We have 11 sheets that contain silicon and want one whose ionisation energy is 5.469 eV, give or take 0.060 eV. The ionisation energy is calculated with the unnamed plane-wave code at the rVV10 level, one crystal at a time. The table below lists the mean nearest-neighbour distance of each candidate, taken from earlier calculations.

| candidate | form | mean nearest-neighbour distance (Å) |
|---|---|---|
| Cr2SiGeTe6 | 2 layers | 2.5953 |
| SiTe2 | 2 layers | 2.5577 |
| CrSiTe3 | 3 layers | 2.5584 |
| SiP | 3 layers | 2.2920 |
| SiSbTe3 | 4 layers | 2.6362 |
| Al2Si4O11 | 2 layers | 1.6443 |
| In2SiS3 | single layer | 2.3970 |
| SiS2 | 2 layers | 2.3354 |
| SiBiTe3 | single layer | 2.6438 |
| Cr2SiGeSe6 | 2 layers | 2.4106 |
| ScSiSe3 | 4 layers | 2.4028 |

A helpful pattern from earlier results on sheets that contain silicon is that a larger mean nearest-neighbour distance usually comes with a lower ionisation energy. We follow it when choosing.

1. The search starts with SiS2, for which we obtain 6.617 eV.
2. The result is above the target, so the next candidate should have a larger mean nearest-neighbour distance. We choose SiBiTe3, with 2.6438 Å, and get 5.472 eV.

That falls within the tolerance, so the search among the crystals is complete.